Search among 13 crystals that contain nitrogen for one with a density of 5.6 g/cm³, with a tolerance of 0.3 g/cm³. The density of each candidate is calculated in turn, with SevenNet-l3i5 in SevenNet 0.13.0. The mean atomic mass of each candidate is already known and is listed below.

| candidate | structure | mean atomic mass (u) |
|---|---|---|
| Sc5In2N7 | C2/m | 39 |
| Sc3Ti2N3O4 | Immm | 28 |
| YAl2GaN4 | P2/m | 34 |
| LaZrNO2 | I2_12_12_1 | 55 |
| GaAlN2 | Cm | 31 |
| ZrNbN2 | P4/mmm | 53 |
| ZrHf4CN4 | R3m | 87 |
| Ge3Sn3N8 | R3 | 49 |
| Na4PNF2 | P3m1 | 22 |
| Lu3In2N5 | C2/m | 82 |
| Ca2BrN | R-3m | 44 |
| ZrMo3CN3 | P3m1 | 54 |
| LiAgSnN2 | P-4m2 | 52 |

For crystals that contain nitrogen, past results show a higher mean atomic mass usually together with a higher density. Candidates are picked accordingly.

A first calculation on ZrHf4CN4 returns 12.1 g/cm³.

The result lies above the target, so the search moves to a lower mean atomic mass. Sc5In2N7, at 39 u, gives 5.5 g/cm³.

Close enough to 5.6 g/cm³. This crystal is the one, found after two runs.